Pressure required for a target lattice parameter c of Ga2Tl2Se3S (P3m1)

At which pressure does the lattice parameter c of Ga2Tl2Se3S (P3m1) reach 15.9011 Å, within 0.0200 Å? Calculations with PBE+D3(BJ) in VASP 6.6.1 answer this. Calculations are available only at 0, 0.5, 1 and 1.5 GPa.

The first run, at 0 GPa, gives 16.0549 Å. The value so far is too high. Since pressure usually shortens the lattice parameters, the next setting is 1 GPa, which gives 15.7908 Å. A linear estimate from the last two runs puts the target near 0.58 GPa. The closest setting available is 0.5 GPa, which gives 15.9098 Å. The target 15.9011 Å is met within the tolerance, which ends the search after three runs.